Runs with PBE in Quantum ESPRESSO 7.5 are used to find the thickness of a film with (10-10) faces that brings the minimum direct gap of LiI (wurtzite) to 4.36 eV, within 0.01 eV. The choice is limited to 4, 7.9, 11.9 and 15.8 Å, since runs are possible only there.

At 7.9 Å, the first run gives 4.47 eV.
This is too high, and one run does not show which way to go, so a second run follows at 15.8 Å. It gives 4.36 eV.
The search therefore ends, since the result is within the tolerance.